**Tuning the mean nearest-neighbour distance of CaCl2 (Pnnm) by thickness of a film with (001) faces**

Calculations with optB88-vdW in SIESTA are used to find the thickness of a film with (001) faces at which CaCl2 (Pnnm) attains a mean nearest-neighbour distance of 2.673 Å, to within 0.002 Å. Runs can be carried out at 4.1, 6.2, 8.2 and 10.3 Å, and at no other setting.

The first run, at 8.2 Å, gives 2.649 Å.

As the value falls short of the target and the direction of change is not yet known, a further run at 4.1 Å is made. It yields 2.630 Å.

Reversing the direction of the last step, the next run at 10.3 Å gives 2.673 Å.

This satisfies the tolerance, which concludes the search.